The task is to find out at which biaxial strain in the (11-20) plane the mean nearest-neighbour distance of MgGeO3 (R32) equals 1.955 Å, within 0.001 Å, using calculations with MACE-MPA-0 in MACE. We can only run the calculations at the following settings: -1.6, -0.8, 0, +0.8 and +1.6 %. Values in between are not available.

We start at 0 % and get 1.953 Å.

So far the value is too low. Here some physics helps: stretching a crystal usually moves its atoms apart. Following that, we try +0.8 % and get 1.955 Å.

This result is within the tolerance, and we are done after two runs.